**Searching crystals of three elements for a chosen Debye temperature**

Here the goal is a Debye temperature of 190 K, to within 10 K, and the candidates are 11 crystals of three elements. Using PBEsol in VASP, we calculate them one at a time. Earlier calculations already give the volume per atom of each candidate, as listed below.

| candidate | structure | volume per atom (Å³) |
|---|---|---|
| W3PN2 | R32 | 11.75 |
| SrPd2As2 | Fmmm | 19.43 |
| Cd4Se3S | P-43m | 27.34 |
| SiSnC2 | P-4m2 | 12.88 |
| AlIn4Sb5 | R3m | 33.54 |
| Ti3Co4Pt | R-3m | 12.39 |
| TaNbN | P3m1 | 13.32 |
| AlGaS3 | Cc | 21.26 |
| Cd3TeS2 | P3m1 | 27.71 |
| SrCaO2 | R-3m | 15.23 |
| TiTaMo2 | P2/m | 15.92 |

Previous results give us a rule of thumb for crystals of three elements. When their volume per atom is larger, their Debye temperature is mostly lower, and this guides the choice.

Our first calculation, for SrPd2As2, gives 274 K. The result is above the target, so we turn to a crystal with a larger volume per atom, namely AlGaS3 (21.26 Å³), which gives 337 K. AlGaS3 breaks the rule of thumb. Its result lies further from the target, which shows that the volume per atom alone does not decide the outcome. Since the value lies above the target, Cd4Se3S is chosen for its larger volume per atom of 27.34 Å³. Its result is 188 K. This crystal fits the target of 190 K, and the search ends here.